**Minimum direct gap of Ga3AsP2 (P3m1) as a function of biaxial strain in the (0001) plane**

Target: a minimum direct gap of 1.117 eV ± 0.010 eV for Ga3AsP2 (P3m1). Parameter varied: biaxial strain in the (0001) plane. Method: PBEsol, VASP. Only the settings -1.6, -0.8, 0, +0.8 and +1.6 % are available for the calculations.

First setting: 0 %. Result: 1.189 eV. This is too high. As the direction is not yet known, a second run is made at -1.6 %, giving 1.279 eV.

A straight line through the last two runs reaches the target at about +1.28 %. The nearest available setting is +1.6 %, which gives 1.000 eV. The target is bracketed by the runs at 0 % and +1.6 %. A run at +0.8 %, inside that range, gives 1.117 eV. This meets the target of 1.117 eV within the tolerance, and the search stops here.